The question is at what biaxial strain in the (001) plane the volume per atom of In4SbAsP2 (P-4m2) reaches 28.527 Å³, to within 0.040 Å³. It is answered by calculations with PBE+D3(BJ) in CP2K. We can run at -1.5, -0.75, 0, +0.75 and +1.5 % and at no other settings.

The first run, at 0 %, gives 28.801 Å³. Current result too high. Physically, stretching a crystal usually gives it more volume. That points towards -1.5 %, which returns 28.411 Å³.

Drawing a straight line through the last two points puts the target near -1.05 %. We run the nearest available setting, -0.75 %, and get 28.609 Å³. Closing this one unmatched. -0.75 % is the closest result (28.609 Å³), but like its neighbour it sits outside the tolerance. Since 28.527 Å³ lies between the results for -1.5 % and -0.75 %, a straight-line estimate puts it at about -1.06 %.